Target surface energy: a search among films that contain scandium

Search over 13 films that contain scandium. Target surface energy: 1.546 J/m² within 0.080 J/m². Each candidate is a separate PET-OMAD-S calculation in UPET. The mean nearest-neighbour distance of each candidate is known from earlier calculations. The table below lists them.

| candidate | crystal structure | film | mean nearest-neighbour distance (Å) |
|---|---|---|---|
| ScBi(110) | rock salt | 8.4 Å | 2.9216 |
| ScGe(010) | Cmcm | 10.1 Å | 2.6891 |
| YSc(11-20) | WC type | 10.3 Å | 3.2311 |
| YSc5N6(100) | C2/m | 9.7 Å | 2.1050 |
| ScZrGa2(110) | Pmmm | 4.8 Å | 2.8065 |
| YSc2In2N5(010) | Immm | 9.3 Å | 2.2496 |
| Sc2AlInN4(010) | C2/m | 6.4 Å | 2.0113 |
| CaScTlN2(11-20) | R3m | 3.4 Å | 2.0830 |
| ScSi(001) | Cmcm | 9.1 Å | 2.5570 |
| ScZrGa2Ge2(010) | Amm2 | 5.8 Å | 2.7491 |
| Sc4AlN5(100) | C2/m | 13.6 Å | 2.0864 |
| LiScTe4(001) | P2_1/c | 13.9 Å | 2.8008 |
| ScCuSi(10-10) | P-62m | 16.4 Å | 2.5334 |

For films that contain scandium, earlier results link mean nearest-neighbour distance and surface energy. A larger mean nearest-neighbour distance mostly means a lower surface energy. The next candidate is chosen on that basis.

First: YSc5N6(100). Result: 2.839 J/m². The value is too high, so the search moves to a larger mean nearest-neighbour distance. ScGe(010) has 2.6891 Å, and its result is 1.060 J/m². By a straight line through the last two points, the target lies at a mean nearest-neighbour distance of about 2.5295 Å. The next pick is ScCuSi(10-10) (2.5334 Å), which gives 1.944 J/m². The two latest results on a straight line point to a mean nearest-neighbour distance near 2.6035 Å. Of the remaining crystals, ScSi(001) is closest, with 2.5570 Å. It gives 1.572 J/m². This is the crystal the search was for. The search ends.